Using LDA in CP2K 2026.2, I looked for the biaxial strain in the (001) plane at which the density of FeF3 (ReO3 type) equals 3.440 g/cm³ to within 0.008 g/cm³. The settings available to me were limited to -0.8, 0, +0.8 and +1.6 %.

I started at +1.6 % and got 3.326 g/cm³. So far the value was too low. It is well established that stretching a crystal usually lowers its density, so the next setting to try was +0.8 %, and it gave 3.373 g/cm³. A straight line through the last two runs reaches the target at about −0.34 %. The nearest setting available is 0 %, and it gives 3.442 g/cm³. That is close enough to the target of 3.440 g/cm³, so the search ends after three runs.